## Searching crystals of space group I-42d for a target band gap

Goal: find which of 8 crystals of space group I-42d comes to a band gap of 2.13 eV, within 0.07 eV. I ran r2SCAN+rVV10 in VASP, one candidate after another. All structures come from an earlier relaxation with PBE.

The candidates, with their known mean atomic mass:

```
candidate  mean atomic mass (u)
Si2GeN4                   26.40
ZnSnSb2                  106.90
AgGaS2                    60.43
AlAgTe2                   97.51
ZnSiSb2                   84.25
InAlN2                    42.45
AlAgSe2                   73.20
GaAgO2                    52.40
```

I chose the next candidate using a trend from earlier results for crystals of space group I-42d: where the mean atomic mass is higher, the band gap is mostly smaller.

For ZnSnSb2, the first one I calculated, the band gap is 0.00 eV.

Too low. I moved to GaAgO2, whose mean atomic mass is lower at 52.40 u, and got 0.27 eV.

That is too low, so next is a crystal with a lower mean atomic mass: Si2GeN4, with 26.40 u. It gives 3.58 eV.

Drawing a straight line through the last two results points to a mean atomic mass near 37.79 u. I ran InAlN2, with 42.45 u, and got 1.69 eV.

After four runs, the search ends without a match. Going by the results so far and the rule I used to pick candidates, the crystal I am after should have a mean atomic mass between 26.40 u and 42.45 u, but none of the untried candidates falls in that range. The closest I got was InAlN2, at 1.69 eV.